At which biaxial strain in the (0001) plane does the mean nearest-neighbour distance of Cd3SeS2 (P3m1) reach 2.577 Å, within 0.001 Å? Calculations with PBE in GPAW are used to find out. Results can be obtained at -1.5, -0.75, 0, +0.75 and +1.5 %, but not at intermediate settings.

Starting at 0 %, the calculation returns 2.587 Å. The value so far is too high. Since stretching a crystal usually moves its atoms apart, the next setting is -0.75 %. It gives 2.583 Å.

The last two runs, joined by a straight line, meet the target near -1.88 %. Of the available settings, -1.5 % is closest. It gives 2.577 Å. The search ends here, after three runs. The result is within the tolerance.

The table gives every run in order of execution.

```
strain (%),mean nearest-neighbour distance (Å)
0,2.587
-0.75,2.583
-1.5,2.577
```